Candidates: 15 crystals that contain scandium. Wanted: a Debye temperature of 292.4 K, tolerance 20.0 K. The Debye temperature is computed candidate by candidate with PBEsol in VASP. Candidates and their known mean atomic mass:

```
candidate	structure	mean atomic mass (u)
ScAlIn2O6	P4/mmm	39.76
Sc4SN3	Pm-3m	31.74
ScGaO3	R3c	32.54
Y2ScAlN4	R3m	38.22
Sc3AlInN5	Cm	34.67
ScPb3S4	Pm-3m	99.35
ScAl2GaO6	P-3m1	26.46
YScInN3	C2/m	48.45
ScTaGe2O8	I-4m2	41.60
Sc3InO	Pm-3m	53.14
ScHfNi4Si4	Cmmm	57.06
YScIn2N4	R3m	52.44
ScPt2	cubic Laves	145.04
Sc2GeTe	R-3m	72.54
LiScO2	Pnma	20.97
```

Guide for this search: among crystals that contain scandium, those with a higher mean atomic mass mostly have a lower Debye temperature. This comes from earlier results. Y2ScAlN4 is calculated first. It gives 670.0 K. That is too high. Next comes a crystal with a higher mean atomic mass: ScPb3S4, at 99.35 u. It gives 231.9 K. The result is below the target. ScHfNi4Si4 has a lower mean atomic mass (57.06 u) and is tried next. It gives 456.6 K. The value is too high, so the search moves to a higher mean atomic mass. Sc2GeTe has 72.54 u, and its result is 327.1 K. End of search. The mean atomic mass of the wanted crystal should be between 72.54 u and 99.35 u. That estimate rests on the results and on the search rule. No untried candidate falls in this range. The closest result came from Sc2GeTe: 327.1 K. Total: four runs.